Among 8 crystals of the CdI2 type that contain aluminium, one was sought with a maximum zone-centre phonon frequency without LO shift of 267 cm⁻¹, within 4 cm⁻¹. The PET-OMat-S calculations, run in UPET, took one candidate at a time.

The volume per atom of the candidates had been calculated before, and the values appear in the table below.

\begin{tabular}{lr}
\hline
candidate & volume per atom (Å³) \\
\hline
ZnAl2 & 16.06 \\
Al2Co & 13.65 \\
Al2Cd & 18.74 \\
MgAl2 & 18.25 \\
Al2Pt & 15.77 \\
Al2Ni & 13.80 \\
Al2Ga & 17.10 \\
Al2Cu & 14.65 \\
\hline
\end{tabular}

Earlier results for crystals of the CdI2 type that contain aluminium showed that those with a larger volume per atom mostly had a lower maximum zone-centre phonon frequency without LO shift, and this guided the choice.

Al2Ni was calculated first. Its maximum zone-centre phonon frequency without LO shift came to 364 cm⁻¹.

With the result too high, the next pick was Al2Ga, whose volume per atom was larger at 17.10 Å³. It gave 270 cm⁻¹.

Al2Ga gave 270 cm⁻¹, close enough to 267 cm⁻¹. In all, two runs were needed.